Calculations with PBE in VASP 6.6.1 are performed on one candidate at a time to find which of 12 crystals of space group P3m1 has a minimum optical phonon frequency of 174.02 cm⁻¹, within 6.00 cm⁻¹. For each candidate, the volume per atom obtained in earlier calculations is given in the table below.

| candidate | volume per atom (Å³) |
|---|---|
| Si2GeSn | 24.86 |
| TiTaC | 13.52 |
| MgZn2HgS4 | 22.50 |
| InCuAgPd | 17.20 |
| Al5GaP6 | 20.86 |
| ZrTaC | 15.40 |
| HfTaC | 15.03 |
| CaBe2CS | 12.96 |
| ZnHg2Te2S | 31.12 |
| SnPb2SeS2 | 27.36 |
| HgSnAsN | 23.41 |
| Zn5CdSe2S4 | 22.24 |

Earlier results indicate that, within crystals of space group P3m1, the minimum optical phonon frequency mostly falls as the volume per atom rises: those with a larger volume per atom have a lower minimum optical phonon frequency. The search was directed on this basis.

Calculation of HgSnAsN as the first candidate yields 35.98 cm⁻¹. To raise the result, a crystal with a smaller volume per atom is selected: CaBe2CS (12.96 Å³). Its calculation yields 174.59 cm⁻¹. The target of 174.02 cm⁻¹ is reached within the tolerance, and the search was completed after two runs with this crystal.